## Selecting a crystal by mean nearest-neighbour distance among crystals that contain hafnium

Here, 11 crystals that contain hafnium are candidates, and the task is to find one whose mean nearest-neighbour distance is 2.0808 Å, within 0.0200 Å. Mean nearest-neighbour distance is calculated for each in turn with PBEsol in Quantum ESPRESSO.

Known values of mean atomic mass for all candidates are as follows.

| candidate | structure | mean atomic mass (u) |
|---|---|---|
| Zr2Hf2CN2 | I-4m2 | 83 |
| Mg4ZrHfO8 | C2/m | 35 |
| HfGe3O8 | P2/m | 44 |
| HfTiSiSnO8 | I-4m2 | 42 |
| HfZn2 | cubic Laves | 103 |
| Li2HfMoO4 | P-6m2 | 44 |
| HfTa5N6 | P-62m | 97 |
| Hf2TlC | P6_3/mmc | 143 |
| CaHfAl2O6 | R32 | 37 |
| Zr2Hf4CN5 | Cm | 82 |
| BaSrHf2O6 | I-42m | 68 |

In earlier results for crystals that contain hafnium, crystals with a higher mean atomic mass mostly show a larger mean nearest-neighbour distance, and the candidates are chosen accordingly.

Starting with Hf2TlC, the mean nearest-neighbour distance comes out as 2.4717 Å.

HfTa5N6 follows, as its mean atomic mass of 97 u is lower and the last result was too high. The result is 2.0949 Å.

This matches the target of 2.0808 Å within the tolerance, and after two runs the crystal sought has been found.